To find the biaxial strain in the (0001) plane that gives Si3Ge3N8 (P-6) a minimum direct gap of 5.52 eV (within 0.05 eV), I ran a series of GLLB-SC calculations in GPAW. Before these calculations, the structures had been relaxed with a different method, PBEsol. The set of settings is fixed at -2, 0, +1 and +2 %, and runs outside that set are not possible.

I started at 0 %, which gives 5.15 eV. That is too low, and from one run alone it is not clear which way to go, so a second run is made at +1 %. It gives 4.85 eV. From a straight line through the two most recent results, the target should be at about −1.2 %. The run at −2 %, as close as possible to that, gives 5.50 eV. That is within tolerance of the target, so the search stops here.